To find the pressure that brings the volume per atom of Ca5Se4O (I4/mmm) to 20.772 Å³ within 0.100 Å³, a series of PET-OMat-S+D3(BJ) calculations was run in UPET 0.3.1. Calculations are, however, available only at 0, 2, 4 and 8 GPa, so the answer must be drawn from these settings alone.

The first run, at 0 GPa, gives 23.341 Å³.
It is known that pressure lowers the volume per atom. As the result obtained so far is too high, the search moves accordingly to 2 GPa, where the value is 22.554 Å³.
A linear estimate from the last two points places the target near 6.5 GPa, so the next run is at 8 GPa, the closest setting available. It gives 20.801 Å³.
This agrees with the target of 20.772 Å³ to within the tolerance, and the search ends after three runs.